## Screening crystals of space group P-6m2 that contain oxygen to match a target minimum direct gap

Which of 12 crystals of space group P-6m2 that contain oxygen had a minimum direct gap of 4.439 eV, within 0.200 eV? To find out, we calculated the minimum direct gap of one candidate at a time, using HSE06 in VASP 6.6.1. The structures used here came from an earlier relaxation with PBE. The table below lists the mean atomic mass of each candidate, which was already known before the search.

```
candidate  mean atomic mass (u)
LaCuSO                    62.63
YGaIn2O6                  48.43
K2SeO                     43.29
Lu2GaInO6                 63.05
TiSiO4                    23.32
SiCO4                     17.35
KCaCO3F                   22.60
ScGaIn2O6                 44.03
MgGa2SiO6                 28.78
GaInBi2O6                 69.85
SnSiO4                    35.13
Al2GaInO6                 33.45
```

Among crystals of space group P-6m2 that contain oxygen, a higher mean atomic mass had mostly gone together with a smaller minimum direct gap in earlier results. This pattern helped us decide which candidate to try. The first candidate was GaInBi2O6, and its minimum direct gap came out as 3.021 eV. Too low. We moved to a crystal with a lower mean atomic mass and chose LaCuSO, at 62.63 u. Its result was 1.306 eV. With LaCuSO the value went the wrong way, even though the rule of thumb said otherwise. The mean atomic mass was clearly not the only factor. We kept searching. We were below the target. Following the rule of thumb, we tried SnSiO4, whose mean atomic mass of 35.13 u is lower. The result was 4.432 eV. Since this matched the target of 4.439 eV closely enough, we had found the crystal we wanted.